I sought the strain along [100] under uniaxial stress at which the density of Co2NiSi6 (I4/mmm) comes to 5.052 g/cm³ with a tolerance of 0.004 g/cm³, running r2SCAN calculations in the unnamed code at several settings. The available data are limited to the settings -2, -1, 0, +1 and +2 %.

I started the search at -1 %, where the value comes out as 5.074 g/cm³. It is known that stretching a crystal usually lowers its density. With the current value too high, this points me towards +1 %, where the result is 5.032 g/cm³. A linear estimate from the last two results places the target near 0.0 %. I therefore ran at 0 %, the closest setting available, which gives 5.054 g/cm³. With this result inside the tolerance, no further runs are needed. The search took three runs.